Using revPBE in ABINIT, we search for the strain along [100] under uniaxial stress that gives Si2GeC5 (Cm) a minimum direct gap of 1.78 eV, within a tolerance of 0.01 eV. The geometries come from an earlier relaxation with r2SCAN. Keep in mind that the runs are limited to -2, -1, 0, +1 and +2 %.

At -1 %, the first result is 1.82 eV. This lies above the target. To see which way the value moves, we run at -2 % as well and get 1.85 eV. A straight line through the last two runs reaches the target at about +0.3 %. The nearest available setting is 0 %, and it gives 1.78 eV. That is within the tolerance, so the search ends here after three runs.